Aim: find which of 16 films with (10-10) faces has a surface energy of 0.774 J/m², within 0.090 J/m². The surface energy is calculated with MACE-MPA-0 in MACE, one candidate at a time. The mean nearest-neighbour distance of every candidate is known from earlier calculations:

```
candidate	crystal structure	film	mean nearest-neighbour distance (Å)
InAs(10-10)	wurtzite	7.6 Å	2.636
Ti2CrN3(10-10)	P-3m1	7.8 Å	1.952
ZnAl2(10-10)	CdI2 type	12.1 Å	2.748
Ti(10-10)	P6/mmm	18.5 Å	2.654
AuPt(10-10)	R-3m	4.1 Å	2.706
NiPdSi(10-10)	P-62m	15.8 Å	2.355
Fe2Si(10-10)	P-3m1	13.5 Å	2.369
LuSc2N3(10-10)	P-3m1	11.2 Å	2.143
Ti2InN3(10-10)	P-3m1	8.0 Å	1.954
InCd3(10-10)	R-3m	4.8 Å	3.132
CdSe(10-10)	wurtzite	15.2 Å	2.655
Ti2O(10-10)	CdI2 type	7.7 Å	2.088
HfN(10-10)	NiAs type	5.4 Å	2.182
Ni2Pd(10-10)	CdI2 type	6.9 Å	2.452
HfReSi(10-10)	P-62m	6.0 Å	2.547
ZrO(10-10)	P-62m	16.7 Å	2.231
```

Earlier data on films with (10-10) faces: mean nearest-neighbour distance and surface energy mostly move in opposite directions. So a larger mean nearest-neighbour distance points to a lower surface energy. This guides the selection. AuPt(10-10) is calculated first. The surface energy is 1.183 J/m². The last result is too high, so the search moves to a larger mean nearest-neighbour distance. ZnAl2(10-10) (2.748 Å) gives 0.775 J/m². The result is within the tolerance. This crystal is the answer. The search took two runs.